This search looked among 11 crystals of three elements for one with a minimum direct gap of 4.5 eV, within 0.2 eV. Candidates were calculated one after another using HSE06 in the unnamed plane-wave code. Values of the formation energy were available from earlier calculations for all candidates. They are collected in the table below.

| candidate | formation energy (eV/atom) |
|---|---|
| ZrHfO4 (Pc) | -3.6183 |
| HfSnO4 (I4_1md) | -2.6150 |
| AlIn3N4 (P-43m) | -0.2669 |
| ScTiO3 (Pmn2_1) | -3.2615 |
| GaIn4N5 (R-3m) | 0.2485 |
| SrMgO2 (P4/mmm) | -2.3937 |
| GaCuSe2 (R-3m) | -0.3779 |
| Sr2SiO4 (I4/mmm) | -2.8845 |
| Ca5SeS4 (C2/m) | -2.3012 |
| BiVO4 (I4_1/amd) | -1.9756 |
| ScVO4 (I4_1/a) | -2.9734 |

Candidates were chosen using a trend seen in earlier results for crystals of three elements, where a higher formation energy mostly came with a smaller minimum direct gap.

The search began with GaIn4N5, whose minimum direct gap came out as 1.4 eV.

Being too low, this pointed to a crystal with a lower formation energy. The choice was BiVO4, with -1.9756 eV/atom, and it gave 3.9 eV.

From the last two results, a straight line pointed to a formation energy of about -2.5094 eV/atom. The remaining crystal closest to this was HfSnO4, with -2.6150 eV/atom. Its result was 4.1 eV.

This was too low, so a crystal with a lower formation energy came next: Sr2SiO4, with a formation energy of -2.8845 eV/atom. It gave 6.3 eV.

No crystal was found. Over four runs, the computed values, together with the search rule, narrowed the expected formation energy to the range from -2.8845 eV/atom to -2.6150 eV/atom. No untried candidate lay in this range. The closest computed value was 4.1 eV, for HfSnO4.